This search looks for a crystal with a surface energy of 1.192 J/m², within 0.080 J/m², among 12 films with (11-20) faces. Each candidate is calculated separately with MACE-MPA-0 as implemented in MACE. The candidates and their mean nearest-neighbour distance, known from earlier calculations, are as follows.

| candidate | crystal structure | film | mean nearest-neighbour distance (Å) |
|---|---|---|---|
| ScInCdO4(11-20) | R3m | 7.0 Å | 2.09 |
| MgCdSe2(11-20) | R-3m | 7.9 Å | 2.64 |
| ZrTaCN(11-20) | P3m1 | 9.4 Å | 2.17 |
| SiPbC2(11-20) | R3m | 8.5 Å | 1.97 |
| BeGeAs2(11-20) | R3m | 7.6 Å | 2.31 |
| ThPb(11-20) | R-3m | 7.0 Å | 3.35 |
| AlCoAg(11-20) | P3m1 | 4.2 Å | 2.44 |
| AlWN2(11-20) | P3m1 | 5.9 Å | 1.90 |
| Cs6IClO2(11-20) | P-6m2 | 8.1 Å | 3.02 |
| VB2(11-20) | P6/mmm | 4.5 Å | 1.88 |
| Li2Si(11-20) | R-3m | 8.6 Å | 2.46 |
| Fe5Ni(11-20) | R-3m | 3.9 Å | 2.35 |

Earlier results for films with (11-20) faces show that those with a larger mean nearest-neighbour distance mostly have a lower surface energy. This guides the choice of candidates.

1. The first calculation, for Li2Si(11-20), gives 0.592 J/m².
2. The result is too low. The next candidate therefore has a smaller mean nearest-neighbour distance: ZrTaCN(11-20), at 2.17 Å, which gives 2.532 J/m².
3. Joining the two latest results by a straight line gives a mean nearest-neighbour distance of roughly 2.37 Å for the target. Among those left, Fe5Ni(11-20), with 2.35 Å, lies nearest. Its result is 1.215 J/m².

The calculation for Fe5Ni(11-20) yields 1.215 J/m² and thereby meets the target, after three runs.